For AgBiCl4 (single layer), we search for the strain along a shortest lattice vector under uniaxial stress that yields a minimum direct gap of 3.08 eV, allowing a deviation of 0.01 eV. Each trial is a calculation with HSE06@PBE in GPAW 26.7.0. Before these calculations, the crystal structures had been relaxed with a different method, namely PBEsol. Runs can be made at 0, +1, +2 and +4 %, but not at values in between or beyond these.

At 0 %, the initial run gives a value of 3.14 eV. With the first setting at the end of the range giving a value that is too high, there is only one direction left in which to look. The search therefore continues with +2 %, which yields 3.02 eV. If the last two results are joined by a straight line, the target falls at about +1.0 %. The closest setting on offer is +1 %, which gives 3.08 eV. This lies within the tolerance of the target, so the search ends here.

The table below lists all of the runs described above, in the order in which they were made.

```
strain (%),minimum direct gap (eV)
0,3.14
2,3.02
1,3.08
```